**Search among crystals of space group Cm for a given mean nearest-neighbour distance**

Goal: a mean nearest-neighbour distance of 2.65 Å, within 0.04 Å, among 17 crystals of space group Cm. One candidate per run, calculated with rev-vdW-DF2 in CP2K. Candidates and their known mean atomic mass:

```
candidate      mean atomic mass (u)
NbMoSe2S2                     68.49
NbPdW2Si5                     78.60
In2B2SbN3                     51.88
Ge2BiSb3Te8                  124.31
NbWSe2S2                      83.13
Hf2Sn2TeS7                    78.87
InGe2SbTe5                   113.32
Ge2Sb2Se5                     87.07
In2B2PN3                      40.53
WSeS                          98.29
NbWSe4                        98.77
AlGa2In3N6                    49.58
NbMo3Te6Se2                  108.69
AlGaW2S8                      60.07
Zr2WMoN4                      64.78
Ta2Nb2WMoC3N3                 75.46
In2B2AsN3                     46.03
```

For crystals of space group Cm, the mean nearest-neighbour distance is mostly larger where the mean atomic mass is higher, according to earlier results. The next candidate is chosen on this basis. First, Ta2Nb2WMoC3N3 is calculated. Its mean nearest-neighbour distance is 2.18 Å. The result lies below the target, so the search moves to a higher mean atomic mass. NbWSe4, at 98.77 u, gives 2.57 Å. The last two results give a linear estimate of about 103.55 u for the mean atomic mass, so NbMo3Te6Se2, at 108.69 u, is next. It gives 2.68 Å. The target is met by NbMo3Te6Se2 with 2.68 Å, after three runs.